**A crystal with a chosen minimum direct gap, picked from crystals with the rock-salt structure**

Among 12 crystals with the rock-salt structure, which one has a minimum direct gap of 3.478 eV, within 0.200 eV? G0W0@PBEsol calculations in VASP are run for one candidate at a time. Geometries were not relaxed here. They were taken from a relaxation with PBEsol. The table lists the mean atomic mass of all candidates, known beforehand.

```
candidate  mean atomic mass (u)
LiCl                      21.20
LiBr                      43.42
BaO                       76.66
SrSe                      83.30
CsCl                      84.18
BaTe                     132.47
SrTe                     107.61
KCl                       37.27
MgTe                      75.95
CsF                       75.95
KF                        29.05
ZnO                       40.69
```

For crystals with the rock-salt structure, earlier results indicate that the minimum direct gap is mostly smaller where the mean atomic mass is higher. The search uses this to decide which candidate to try.

KF is calculated first. It gives 9.879 eV. Too high, so the search moves to a higher mean atomic mass. SrTe has 107.61 u and gives 3.534 eV. This is the crystal searched for. The search ends.